**The search for a specified refractive index at 193 nm among crystals that contain oxygen**

Using SCAN in VASP 6.6.1, we calculate the refractive index at 193 nm of one candidate after another from 9 crystals that contain oxygen until one comes within 0.040 of 1.164. All structures had first been relaxed with r2SCAN, and the calculations were then done on them.

The following table shows the band gap of the candidates, as found in earlier calculations.

| candidate | structure | band gap (eV) |
|---|---|---|
| Sr2SiGeO6 | Pmma | 1.58 |
| W3MoO12 | I4mm | 0.59 |
| CrW3O12 | I4mm | 0.00 |
| Sr2SiGeO6 | P4/mmm | 1.76 |
| ReW3O12 | I4mm | 0.00 |
| GaCd2AgO4 | I-42m | 0.00 |
| GaCd2AgO4 | Ama2 | 0.00 |
| SrSiO3 | cubic perovskite | 3.59 |
| SrGeO3 | cubic perovskite | 0.72 |

Since earlier results for crystals that contain oxygen show the refractive index at 193 nm mostly to be higher when the band gap is larger, the candidates are chosen with this in mind.

The search begins with SrSiO3, for which the calculation gives 2.154. That is too high, so the next candidate is a crystal with a smaller band gap: SrGeO3, whose band gap is 0.72 eV. It gives 2.273. The result for SrGeO3 runs against the expected tendency and moves away from the target. Other things besides band gap must play a part, so the search continues. As the result lies above the target, the next choice is CrW3O12, with a smaller band gap of 0.00 eV. It gives 1.145. Since this agrees with 1.164, the crystal sought has been found, after three runs.